This entry searches for the strain along [100] under uniaxial stress at which the transverse strain of NbPO5 (Pnma) is -0.37 %, allowing 0.07 %. PET-OMat-S+D3(BJ) calculations in UPET supply the values. The calculations can be set up at -2, -1, +1 and +2 %, and at no other settings.

I start at +2 %, which gives -0.67 %.

The value so far is too low. Since a crystal that is stretched in one direction usually shrinks across it, the next run moves to -1 %, which gives 0.34 %.

A linear estimate from the last two points puts the target near +1.1 %. I run at +1 %, the closest setting, and get -0.33 %.

This meets the target of -0.37 % within the tolerance, which ends the search.